Calculations with PBEsol in the unnamed plane-wave code tell us at which pressure the mean nearest-neighbour distance of Be2PtRu (P4/mmm) equals 2.3738 Å within 0.0010 Å. The available runs use 0, 2, 4, 6 and 8 GPa, and nothing lies in between.

The first run, at 0 GPa, gives 2.3979 Å. At this point the value is too high. The next run uses 2 GPa, because pressure usually brings the atoms closer together, and it gives 2.3914 Å. From a straight line through the last two points, the target lies at about 7.4 GPa. The nearest setting, 8 GPa, gives 2.3731 Å. With this value inside the tolerance, no further run is needed.